### Control of the volume per atom of InCuAg2Au (R3m) by pressure

We sought the pressure at which the volume per atom of InCuAg2Au (R3m) reaches 17.182 Å³, within 0.040 Å³, using r2SCAN calculations in VASP 6.6.1. Only the settings 0, 2, 4 and 6 GPa can be computed.

The starting point was 0 GPa, which gave 17.486 Å³.

So far the result is too high. It is known that pressure lowers the volume per atom. The search therefore moves to 2 GPa. There the value is 17.156 Å³.

This lies within the tolerance of the target value. No further runs are needed.

Interpolating between the runs, exactly 17.182 Å³ would be reached at about 1.84 GPa.